Calculations with PET-MAD-S 1.6 in UPET are performed on one candidate at a time to find which of 14 crystals of space group P4mm has a Young's modulus of 420.05 GPa, within 10.00 GPa.

As a starting point, the mean nearest-neighbour distance of each candidate, as determined in earlier calculations, is shown below.

| candidate | mean nearest-neighbour distance (Å) |
|---|---|
| Ca2Cd6SiGe | 2.789 |
| Ca4AlBi | 3.209 |
| BaPd2TeC | 2.541 |
| YVCu2Si4 | 2.501 |
| Ti3Al11W2 | 2.717 |
| Ti3Nb2Al11 | 2.761 |
| NaSr2SiI | 3.042 |
| HfTi2NbN4 | 2.116 |
| ScAl2GaN4 | 2.001 |
| NaSr2SiBr | 2.998 |
| Zr3Nb3C2N4 | 2.225 |
| NaSr2SiCl | 2.963 |
| Ag3Au2Pd3 | 2.823 |
| Pb2BrClF2 | 2.739 |

Among crystals of space group P4mm, a larger mean nearest-neighbour distance has been found in earlier results to go mostly with a lower Young's modulus, and the selection was guided accordingly. Calculation of Ti3Al11W2 as the first candidate yields 148.12 GPa. This result is too low, so a crystal with a smaller mean nearest-neighbour distance is taken next: ScAl2GaN4, with a mean nearest-neighbour distance of 2.001 Å. It gives 413.17 GPa. This crystal is therefore the one that was sought, and the search was concluded after two runs.